Here we're looking for the pressure that gives RbLaO2 (R-3m) an isotopically pure lattice thermal conductivity at 300 K of 6.7 W/(m K), within 0.1 W/(m K). The calculations are done with PBEsol in VASP. We can only run it at 0, 2.5, 5 and 7.5 GPa, so those are the settings to pick from.

The first run, at 0 GPa, gives 4.5 W/(m K). Too low on the first try, and that was at the end of the range, so there is nothing further in that direction. We go to 2.5 GPa, which comes out at 5.6 W/(m K). If you draw a straight line through the last two points, it reaches the target near 5.0 GPa. So we go to 5 GPa, the closest available, and get 6.5 W/(m K). The last step helped but fell short. Going on to 7.5 GPa, we get 7.1 W/(m K). We end up between 5 GPa and 7.5 GPa, two adjacent settings whose results straddle 6.7 W/(m K). Neither is close enough. If we pick the nearer, that's 5 GPa at 6.5 W/(m K), and a straight line between the two results crosses the target at around 5.8 GPa.

Here are all the runs from above, in the order we did them.

| pressure (GPa) | lattice thermal conductivity at 300 K, single isotopes (W/(m K)) |
|---|---|
| 0 | 4.5 |
| 2.5 | 5.6 |
| 5 | 6.5 |
| 7.5 | 7.1 |